At what strain along [1-100] under uniaxial stress does GaSe (R3m) have a density of 5.240 g/cm³, to within 0.005 g/cm³? I find out with calculations in CP2K, using LDA. The available settings are limited to -2, -1, 0, +1 and +2 %. No other settings can be run.

At 0 % the result is 5.211 g/cm³. I next try -2 %, because the current value is too low and stretching a crystal usually lowers its density. The run gives 5.262 g/cm³. A straight line through the last two runs reaches the target at about -1.1 %. The nearest setting available is -1 %, which gives 5.237 g/cm³. With this value inside the tolerance, the search is complete after three runs.

I list all runs described above in the order in which I made them.

```
strain (%)  density (g/cm³)
0                     5.211
-2                    5.262
-1                    5.237
```